**Reaching a target volume per atom in LiBiO3 (R-3c) by varying the pressure**

The aim is to find the pressure at which the volume per atom of LiBiO3 (R-3c) reaches 11.807 Å³, within 0.040 Å³. Calculations with SevenNet-0 in SevenNet 0.13.0 are used to answer this. Only the settings 0, 2, 4 and 8 GPa were available for the runs.

We start at 0 GPa, where the calculation yields 12.686 Å³. At this point the result is too high. It is known that pressure lowers the volume per atom. This points the search toward 4 GPa, where the value is 12.204 Å³. A straight line through the last two runs reaches the target at about 7.3 GPa. The nearest available setting is 8 GPa, which gives 11.794 Å³. This meets the target of 11.807 Å³ within the tolerance, so the search stops after three runs.